Among 10 crystals of space group P-4m2, I searched for one with a maximum atomic spin moment of 3.9 μB, within 0.1 μB. The calculations used LDA in VASP, one candidate per run. The mean nearest-neighbour distance of every candidate is already known from earlier calculations. I have listed them below.

| candidate | mean nearest-neighbour distance (Å) |
|---|---|
| TiTaO4 | 1.9715 |
| NbVO4 | 1.9559 |
| MnZnTe2 | 2.6201 |
| CoNi3PdPt3 | 2.5325 |
| RbYCuN2 | 2.3425 |
| FePd3Pt4 | 2.6836 |
| Mg3MnTe4 | 2.7089 |
| MnZn3Be3Co | 2.3834 |
| Zn3Be3FeCo | 2.3792 |
| RbInCuN2 | 2.2947 |

Earlier results for crystals of space group P-4m2 show that those with a larger mean nearest-neighbour distance mostly have a larger maximum atomic spin moment. I used that to choose among the candidates.

1. The search began with RbYCuN2. That gives 0.1 μB.
2. The value is too low. Next came FePd3Pt4, with a larger mean nearest-neighbour distance of 2.6836 Å. That gives 3.0 μB.
3. That is too low. So the next candidate has a larger mean nearest-neighbour distance: Mg3MnTe4, at 2.7089 Å. It gives 3.9 μB.

That matches the target of 3.9 μB. The search ends with this crystal, after three runs.